Which strain along [0001] under uniaxial stress puts the volume per atom of ScNi6AsP3 (P-6m2) at 12.561 Å³, within 0.010 Å³? Calculations with PBE in VASP 6.6.1 settle it. Runs are only available at -2.4, -1.2, 0, +1.2 and +2.4 %.

First run at -1.2 %, result 12.504 Å³.

Stretching a crystal usually gives it more volume. With the current value too low, that points to 0 %, and the run there gives 12.554 Å³.

That is within the tolerance, so the search stops here.